Among 11 point defects in crystals that contain indium, we searched for one with a change in volume per atom of 5.8 % to within 0.1 %. Each candidate was calculated in turn with GFN1-xTB as implemented in tblite 0.8.0.

The following table reports, for each candidate, the distance to the site's neighbours obtained in earlier calculations.

| candidate | crystal structure | defect | mean distance to neighbours (Å) |
|---|---|---|---|
| In5As2P2N | R3m | 25% Se | 2.6609 |
| Al2GaIn2P5 | R3m | Ge-doped, cell of 40 atoms | 2.3959 |
| AlIn6As2P5 | R3m | 5.56% Si | 2.2677 |
| GaIn2P3 | P3m1 | Ge-doped, +0.5% biaxial strain in the (0001) plane, cell of 24 atoms | 2.3711 |
| Al3In3AsP5 | P3m1 | Sn-doped, cell of 48 atoms | 2.5786 |
| Al2InP3 | P3m1 | Sn-doped, cell of 24 atoms | 2.5899 |
| In4As3P | Amm2 | 25% Pb | 2.7434 |
| In3As2P | P3m1 | S-doped, cell of 24 atoms | 2.6129 |
| InP | zinc blende | Bi-doped, cell of 32 atoms | 2.7007 |
| Al5In2P7 | R3m | Si-doped, cell of 42 atoms | 2.3288 |
| In5AsP4 | R3m | S-doped, cell of 40 atoms | 2.6101 |

The search is guided by a trend seen in earlier results for point defects in crystals that contain indium. In these, a larger distance to the site's neighbours is mostly accompanied by a larger change in volume per atom.

The first candidate was Bi-doped InP, with a change in volume per atom of 1.5 %. To raise the result, the next candidate needed a larger distance to the site's neighbours. In4As3P with 25% Pb, with 2.7434 Å, gave 5.7 %. It is therefore the crystal that was looked for. The search required two runs.